Calculations with GPAW at the PBEsol level are used to find the pressure at which ScAl2 (cubic Laves) has a lattice parameter a of 7.31 Å ± 0.01 Å. Runs exist for 0, 2.5, 5 and 10 GPa only. Other settings are not covered.

At 0 GPa, the first calculation yields 7.53 Å. Value so far: too high. Physically, pressure usually shortens the lattice parameters. The search therefore moves to 5 GPa, with the result 7.41 Å. Fitting a straight line to the last two results puts the target near 9.2 GPa. The run at 10 GPa, the closest available setting, gives 7.31 Å. This value meets the target within the tolerance, and the search is finished after three runs.

Table of runs, in the order performed:

| pressure (GPa) | a (Å) |
|---|---|
| 0 | 7.53 |
| 5 | 7.41 |
| 10 | 7.31 |